For AlB2N3 (Cmc2_1), we look for the pressure that brings the lattice parameter b to 14.525 Å, within 0.008 Å. Each setting is calculated with r2SCAN, using VASP. Possible runs are restricted to the settings 0, 4, 8, 12 and 16 GPa.

At 0 GPa the result is 14.609 Å. Current value: too high. Because pressure usually shortens the lattice parameters, the search moves toward 4 GPa. Result: 14.568 Å. A linear estimate through the two latest runs points to about 8.2 GPa. Taking the nearest setting, 8 GPa, we obtain 14.529 Å. Since this lies within the tolerance, the setting is accepted and the search ends.

Below is the full list of runs, in the same order as they were made.

```
pressure (GPa)	b (Å)
0	14.609
4	14.568
8	14.529
```